# Maximum zone-centre phonon frequency without LO shift across crystals that contain bismuth: finding a crystal with a set value

The task is to find, among 8 crystals that contain bismuth, a crystal whose maximum zone-centre phonon frequency without LO shift is 681.0 cm⁻¹ within 20.0 cm⁻¹. Each candidate is computed in turn with HSE06 in the unnamed code. The mean nearest-neighbour distance of each candidate is known from earlier calculations and is listed in the table below.

| candidate | mean nearest-neighbour distance (Å) |
|---|---|
| CuBiO2 (R-3m) | 1.960 |
| Lu2BiAs (P4/nmm) | 2.791 |
| Ba2TaBiO6 (Fm-3m) | 2.228 |
| BiFeO3 (R3c) | 2.002 |
| Sr2ScBiO6 (R-3) | 2.165 |
| InBi2BrO4 (P4/mmm) | 2.381 |
| SrBi2O6 (P-31m) | 2.148 |
| Tl4Bi3Sb (I4/mmm) | 3.316 |

For crystals that contain bismuth, a larger mean nearest-neighbour distance mostly goes with a lower maximum zone-centre phonon frequency without LO shift, as earlier results show. We use this to choose. To start, we take InBi2BrO4, which gives 566.2 cm⁻¹. Too low, then. Next is SrBi2O6, whose mean nearest-neighbour distance of 2.148 Å is smaller, and it yields 598.0 cm⁻¹. To bring the value up, the next candidate has a smaller mean nearest-neighbour distance: BiFeO3 (2.002 Å). It returns 674.7 cm⁻¹. That result matches the target of 681.0 cm⁻¹, and the search stops after three runs.